This section seeks, among 12 crystals that contain manganese, a crystal whose maximum atomic spin moment equals 3.55 μB to within 0.03 μB, with each candidate calculated in turn using r2SCAN as implemented in the unnamed code. As a starting point, the table below collects the volume per atom of each candidate, as obtained in earlier calculations.

| candidate | volume per atom (Å³) |
|---|---|
| MnAg (CsCl type) | 16.671 |
| MnRhSb (half-Heusler) | 18.927 |
| Mn2AlAgO4 (I-42m) | 12.892 |
| Mn6AlNi (Pm-3) | 14.462 |
| MnZn4Se5 (R3m) | 23.295 |
| Mn2Fe3Pd7 (Fmmm) | 14.463 |
| Mn3Co2Ni7 (P2/m) | 11.342 |
| Mn2Fe2Ni7Pt5 (P2) | 12.755 |
| CaLa2MnO6 (R-3) | 13.012 |
| MnAlNi2 (Heusler) | 11.975 |
| Ba3Nb2MnO9 (P-3m1) | 14.021 |
| Na6MnCl8 (Fm-3m) | 23.183 |

Among crystals that contain manganese, a larger volume per atom has mostly gone together with a larger maximum atomic spin moment in earlier results, which provides a guide for the search.

Starting with Mn2AlAgO4, the calculation gives a maximum atomic spin moment of 4.23 μB. The result lies above the target, so the next candidate should have a smaller volume per atom. This is Mn3Co2Ni7, whose volume per atom is 11.342 Å³, and it yields 3.55 μB. The target is met by Mn3Co2Ni7, whose value of 3.55 μB was reached after two runs.